Target: a formation energy of -0.7661 eV/atom ± 0.0800 eV/atom. Candidates: 13 crystals that contain niobium. Method: PBEsol, SIESTA, one candidate per run.

Known mean atomic mass of the candidates:

| candidate | mean atomic mass (u) |
|---|---|
| HfNbW2Si4 (Pmm2) | 93.9 |
| YNbO4 (Cmmm) | 41.0 |
| HfTaNb2C4 (P4/mmm) | 74.2 |
| Nb2SnS (Imm2) | 84.1 |
| NbGe2 (I4/mmm) | 79.4 |
| Nb2GeO6 (P-3m1) | 39.4 |
| Nb4VN5 (I4/mmm) | 49.3 |
| NbCd2SbAs4 (Pmm2) | 92.4 |
| TaNbI8 (P422) | 128.9 |
| TiNb2VSe8 (C2/m) | 76.4 |
| TaNb5C3N3 (Cm) | 60.3 |
| Zr2TiNbN2 (Amm2) | 58.5 |
| NbWMo2Si8 (I-4m2) | 57.8 |

Earlier work on crystals that contain niobium shows that a higher mean atomic mass is mostly found together with a higher formation energy, and this is used to direct the search. First to be calculated is NbGe2, with -0.3515 eV/atom. This is too high, so a crystal with a lower mean atomic mass is taken next: HfTaNb2C4, with 74.2 u. It gives -0.7920 eV/atom. This crystal is therefore the one sought, and no further candidates are examined.